Which shear strain between [001] and [110] brings the minimum direct gap of AlSb (zinc blende) to 1.20 eV, give or take 0.02 eV? Runs with PBEsol in GPAW settle it. The available runs cover 0, +1.8, +3.6 and +5.4 % and nothing in between.

At 0 %, the first calculation yields 1.52 eV. The search began at one boundary of the settings, where the value proved too high. Moving to the only side left, it tries +1.8 % and finds 1.44 eV.

Since the last step helped but fell short, the next run is at +5.4 %, further in the same direction. It returns 1.20 eV. This lies close enough to the target to end the search.